The aim is to find, among 13 single layers, one with an ionisation energy of 6.568 eV to within 0.080 eV. I compute the ionisation energy for one candidate at a time using PBE0@PBE in GPAW. The geometries come from an earlier relaxation with rev-vdW-DF2, not from the method used for the properties. The table gives the band gap of every candidate, as obtained in earlier calculations.

```
candidate	band gap (eV)
WMoTe2Se2	2.4
Si3H	2.2
AlPN2	3.5
CdPSe3	3.0
PtSn3Se8	2.2
ZrSnF6	7.1
AlTlBr4	4.2
ZrSeS	2.3
GeSnO2	3.2
Sn2BiSb3Te8	1.4
WS2	3.1
WMoTe4	2.3
WMoS4	3.0
```

Since earlier results for single layers mostly pair a larger band gap with a higher ionisation energy, I use the band gap to pick which candidate to try.

I start with AlTlBr4, whose ionisation energy comes out as 7.318 eV. With the result above the target, I move to WMoS4, whose band gap of 3.0 eV is smaller. The calculation gives 6.385 eV. The last two results, joined by a straight line, place the target at a band gap of roughly 3.2 eV. I take GeSnO2, whose band gap of 3.2 eV is closest, and obtain 6.579 eV. This crystal is the one sought, as its value is close enough to 6.568 eV to meet the tolerance.